# Biaxial strain in the (0001) plane as a control on the strain normal to the plane of LaYAl2O6 (R32)

Calculations with MACE-MPA-0+D3(BJ) in MACE serve to locate the biaxial strain in the (0001) plane at which LaYAl2O6 (R32) reaches a strain normal to the plane of 0.406 %, within 0.070 %. The available settings were limited to -1.5, -0.75, +0.75 and +1.5 %.

A first run is made at +1.5 % and gives -0.704 %. The value so far is too low. Since a crystal that is stretched in a plane usually gets thinner across it, the next setting is -0.75 %, which gives 0.382 %. This is within the tolerance, and the search ends after two runs.